Which biaxial strain in the (010) plane gives Mg5ZnO6 (C2/m) an in-plane stress of -2.4 GPa? The tolerance is 0.5 GPa. Runs with PBE in VASP settle this. Only the settings -1.5, -0.75, +0.75 and +1.5 % are available for runs.

The first run, at +1.5 %, gives 5.0 GPa. The value so far is too high. It is known that more stretching needs more tensile stress. The next setting is chosen on the side this points to. That setting is +0.75 %. It gives 2.6 GPa.

By a linear estimate, the target lies near -0.81 %. The next run uses -0.75 %, which is nearest. It gives -2.7 GPa. This value counts as a match for the target of -2.4 GPa. The search ends here.